This search looks for the biaxial strain in the (001) plane at which TiFeH2 (Cmmm) has a density of 6.037 g/cm³, within 0.005 g/cm³. Each run uses CHGNet 0.3.0 in the chgnet package. Runs are available only at -2.4, -1.6, -0.8 and 0 %.

The first setting is -0.8 %. It gives 5.969 g/cm³. So far the result is too low. Because stretching a crystal usually lowers its density, the search moved to -1.6 %. That run gave 6.012 g/cm³. A straight line through the last two results meets the target near -2.07 %. The run at -2.4 % gives 6.034 g/cm³. No further runs are needed. The tolerance is met.

Each run described above appears in the table below. The order is the order of computation.

```
strain (%)	density (g/cm³)
-0.8	5.969
-1.6	6.012
-2.4	6.034
```